At which biaxial strain in the (0001) plane does the in-plane stress of TiWSiC (R3m) reach 5.918 GPa, within 0.700 GPa? Calculations with PET-MAD-S 1.6 in UPET 0.3.1 are used to answer this question. Calculations are available only at the following settings: -2.4, -1.2, +1.2 and +2.4 %.

A first calculation at +2.4 % yields 7.317 GPa.

It is well established that more stretching needs more tensile stress. As the current result was too high, the setting +1.2 % was the sensible next choice, and it returned 3.754 GPa. The search ended without a match. The target of 5.918 GPa falls between the results for the adjacent settings +1.2 % and +2.4 %, but both miss it by more than the tolerance allows. The nearest result came from +2.4 %, with 7.317 GPa. Interpolating linearly between the two suggests the target would be reached at about +1.9 %.